Candidates with a given electronic permittivity from crystals of three elements

This section looks for a crystal among 12 crystals of three elements whose electronic permittivity is 2.837, within 0.100. Candidates are calculated one after another with PBEsol in VASP 6.6.1.

For each candidate, the band gap is already known from earlier calculations:

```
candidate,structure,band gap (eV)
LaScO3,R-3c,4.0
Hf3SnO8,I-42m,3.6
MgTiO3,R3m,2.2
SrCaH4,Pmc2_1,2.8
RbLiSe,P4/nmm,2.4
MgBe2P2,P-3m1,0.6
CaCu2O2,I4_1/amd,1.4
TiSi2O6,C2,4.3
BaHgO2,R-3m,2.3
NaTaO3,Cmcm,2.4
MgGeO3,R32,3.0
Mg2H3F,Imma,4.1
```

Among crystals of three elements, a larger band gap has mostly gone with a lower electronic permittivity in earlier results, and the search uses this as a guide. The search begins with SrCaH4, which gives 4.532. Since the value is above the target, a candidate with a larger band gap is chosen: Hf3SnO8, at 3.6 eV. Its result is 5.097. This does not fit the rule of thumb: the result for Hf3SnO8 is further from the target, showing that band gap alone does not settle it. The search continues. Since the value is above the target, a candidate with a larger band gap is chosen: TiSi2O6, at 4.3 eV. Its result is 2.885. This crystal is the one that was looked for, found after three runs.